## The strain along [010] under uniaxial stress that gives CoCuSiGe (Pm) a chosen uniaxial stress

At what strain along [010] under uniaxial stress does CoCuSiGe (Pm) have a uniaxial stress of 0.8 GPa, within 0.2 GPa? PBEsol runs in VASP are used to find out. The available settings are -1.6, -0.8, +0.8 and +1.6 %, and nothing in between can be run.

A first calculation at −1.6 % returns −1.6 GPa. Because more stretching needs more tensile stress, a value that is too low calls for a move toward +0.8 %. There the result is 0.8 GPa. Here the search ends, since the result is within the tolerance.